Search for the biaxial strain in the (10-10) plane that brings the volume per atom of Ga3AlN4 (P3m1) to 11.474 Å³, within 0.010 Å³. The values are calculated with PET-OMat-S in UPET 0.3.1. The set of possible settings is fixed. It consists of -0.5, 0, +0.5 and +1 %.

The search begins at +1 %, with a result of 11.639 Å³. Because stretching a crystal usually gives it more volume and the current value is too high, the next setting to try is +0.5 %. This yields 11.554 Å³. From the last two runs, a straight line puts the target at about +0.03 %. At 0 % the value is 11.469 Å³. The target was 11.474 Å³. This result is within the tolerance, so the search ends.